### Setting the density of MoP (WC type) by variation of pressure

Calculations with SevenNet-0, performed in SevenNet, were used to establish at which pressure the density of MoP (WC type) came to 7.344 g/cm³ within a tolerance of 0.009 g/cm³. Runs were possible only at the following settings: 0, 2, 4 and 6 GPa.

Starting at 0 GPa, the calculation gave a value of 7.219 g/cm³. The current value was too low, and because pressure raises the density, the search turned to the side this implied. At 2 GPa the result was 7.283 g/cm³. Drawing a straight line through the two most recent results gave an estimate of about 3.9 GPa. At 4 GPa, the nearest setting available, the value was 7.347 g/cm³. The search was completed at 4 GPa, where the value of 7.347 g/cm³ met the target.

Every run mentioned above appears in the following table, arranged in the order of execution.

```
pressure (GPa)  density (g/cm³)
0                         7.219
2                         7.283
4                         7.347
```